## Determination of the thickness of a film with (11-20) faces at which GaInSe3 (R3c) attains a target minimum direct gap

The aim was to find the thickness of a film with (11-20) faces at which the minimum direct gap of GaInSe3 (R3c) reached 0.734 eV within 0.004 eV. This was determined from PBE calculations in SIESTA. The grid of settings comprised 3.4, 6.8, 10.2 and 13.6 Å only.

The initial setting was 10.2 Å, giving 0.550 eV. Since the value was below the target and one run gave no indication of direction, a second calculation was performed at 3.4 Å, yielding 0.745 eV. With the target between the values obtained at 3.4 Å and 10.2 Å, a run at the intermediate setting 6.8 Å was performed, yielding 0.734 eV. The value was within the tolerance, and the search was complete after three runs.